Task: find the biaxial strain in the (010) plane at which the mean nearest-neighbour distance of KAg3Se2 (C2/m) reaches 2.7567 Å, within 0.0010 Å. Each run calculates the mean nearest-neighbour distance with PET-MAD-S 1.6 in UPET 0.3.1. The available settings are 0, +0.8, +1.6 and +2.4 %. Runs at other settings are not possible.

The search starts at 0 % with a result of 2.7538 Å. It is known that stretching a crystal usually moves its atoms apart. As the value so far is too low, +1.6 % is chosen next and yields 2.7682 Å. The target lies between the results at 0 % and +1.6 %, so the next run is at +0.8 %, between them. It gives 2.7605 Å. The search ends without a match: the results for 0 % and +0.8 %, adjacent settings, lie on either side of 2.7567 Å, yet both miss the tolerance. 0 % comes closest, giving 2.7538 Å. Interpolating linearly between them gives about +0.35 %.